Of 8 crystals of space group I-42d that contain selenium, which reaches a lattice parameter a of 5.83 Å, within 0.01 Å? Calculations with PET-OMAD-S in UPET answer this, one candidate at a time.

The candidates and their known mean atomic mass are as follows.

```
candidate  mean atomic mass (u)
InAgSe2                    95.2
Mg2TeSe                    63.8
Be2TeSe                    56.1
LiAlSe2                    48.0
GaAgSe2                    83.9
LiGaSe2                    58.7
LiInSe2                    69.9
LiTlSe2                    92.3
```

Within crystals of space group I-42d that contain selenium, earlier results show mean atomic mass and lattice parameter a mostly rising together, a higher mean atomic mass with a larger lattice parameter a. This guides the search.

LiTlSe2 is calculated first and gives 5.97 Å. Too high. Next is a crystal with a lower mean atomic mass: GaAgSe2, at 83.9 u. It gives 5.92 Å. The last two results, joined by a straight line, suggest a mean atomic mass of about 68.8 u. The nearest candidate still available is LiInSe2 at 69.9 u. It gives 5.95 Å. The rule of thumb fails for LiInSe2, whose result lies further from the target. The mean atomic mass is not the only factor. Because the last result was too high, LiGaSe2, with a lower mean atomic mass of 58.7 u, was calculated next and gave 5.83 Å. This meets the target within the tolerance, so the search ends here with this crystal.